The pressure at which ZnIn2SnO6 (P-6m2) reaches the lattice parameter a I was after

Using PBE in the unnamed plane-wave code, I looked for the pressure at which the lattice parameter a of ZnIn2SnO6 (P-6m2) equals 3.5460 Å to within 0.0010 Å. Only the following settings could be computed: 0, 1.5, 3 and 4.5 GPa.

I began with 0 GPa, which gives 3.5547 Å.

So far the value was too high. It is well established that pressure usually shortens the lattice parameters, so the next setting to try was 1.5 GPa, and it gave 3.5461 Å.

This falls within the tolerance, and I stopped there.